## Determination of the strain along [010] under uniaxial stress at which La3Sc (Imm2) attains a prescribed volume per atom

For La3Sc (Imm2), the strain along [010] under uniaxial stress is sought at which the volume per atom amounts to 34.823 Å³, with a tolerance of 0.040 Å³. Calculations with r2SCAN in VASP serve to find it. The settings open to calculation are restricted to -2.4, -1.2, 0, +1.2 and +2.4 %.

A value of 34.454 Å³ results from the first run, at 0 %. The value obtained so far is too low. Since stretching a crystal usually gives it more volume, the next run is made at +1.2 %, which gives 34.634 Å³.

A straight line drawn through the last two points meets the target at about +2.5 %. The next run is carried out at the nearest available setting, +2.4 %, with the result 34.823 Å³. This is within the tolerance, and the search ends.